The density of Al2O3 (R-3c) should come to 4.014 g/cm³, within 0.009 g/cm³. I searched for the biaxial strain in the (0001) plane that does this, using r2SCAN in VASP 6.6.1. The calculations can only be done at -2.25, -1.5, -0.75 and 0 %, so those are the values to pick from.

First I tried 0 %. The result was 3.994 g/cm³.
We are too low at this point. It is known that stretching a crystal usually lowers its density. That points to -1.5 %, which gives 4.086 g/cm³.
The runs at -1.5 % and 0 % bracket the target. Next was -0.75 %, in between. That gave 4.039 g/cm³.
No setting hits the target. -0.75 % and 0 % sit next to each other, and 4.014 g/cm³ falls between their results. Neither is close enough. The best is 0 % at 3.994 g/cm³. Linear interpolation puts the target at about -0.33 %.

For reference, this is the full list of runs in the order they were done.

| strain (%) | density (g/cm³) |
|---|---|
| 0 | 3.994 |
| -1.5 | 4.086 |
| -0.75 | 4.039 |